Which of 9 crystals of space group P3m1 that contain selenium has a minimum direct gap of 3.950 eV, within 0.060 eV? The minimum direct gap is calculated for one candidate at a time, with HSE06 in VASP 6.6.1. All structures were first relaxed with PBEsol. The values were then calculated on these structures.

Each candidate's mean atomic mass is known beforehand, as listed below.

| candidate | mean atomic mass (u) |
|---|---|
| MgPbTeSe | 109.5 |
| Mg2Cd4Se3S3 | 69.3 |
| MgHg2SeS2 | 94.8 |
| HgPbTeSe | 153.6 |
| ZnCd3SeS3 | 72.2 |
| ZnBe3Se4 | 51.0 |
| ZnPb4TeSe4 | 133.8 |
| ZnCd3TeSe3 | 95.9 |
| Cd3HgTeSe3 | 112.8 |

Earlier results for crystals of space group P3m1 that contain selenium suggest a rule. A higher mean atomic mass mostly comes with a smaller minimum direct gap. Candidates were chosen with this in mind.

The first calculation, for ZnPb4TeSe4, gives 1.459 eV. This lies below the target. A lower mean atomic mass is needed. ZnBe3Se4 has 51.0 u and gives 3.937 eV. This crystal is the one sought. The search needed two runs in total.